The target is a maximum zone-centre phonon frequency without LO shift of 538.5 cm⁻¹ for BaTiO3 (P4mm), within 3.0 cm⁻¹. The setting to vary is the biaxial strain in the (001) plane. Each run uses PET-OMat-S in UPET. Only the following settings can be computed: -1, 0, +1 and +2 %.

The first run is at 0 %. It gives 577.9 cm⁻¹. The value lies above the target. The direction is not yet known. So we try +2 %, which gives 538.5 cm⁻¹. The result is close enough to 538.5 cm⁻¹. No further run is needed.